We look for the strain along [100] under uniaxial stress that gives B8PN7 (Cm) a transverse strain of -0.11 %, within 0.02 %. Each run is a GFN1-xTB calculation in tblite. The available settings are -1.6, -0.8, +0.8 and +1.6 %. No other values can be used.

We start at +1.6 %. The result is -0.20 %.

The value so far is too low. Since a crystal that is stretched in one direction usually shrinks across it, we move to -0.8 %. It gives 0.11 %.

A straight line through the last two runs reaches the target at about +0.90 %. The nearest available setting is +0.8 %. It gives -0.10 %.

This lies within the tolerance. The search took three runs.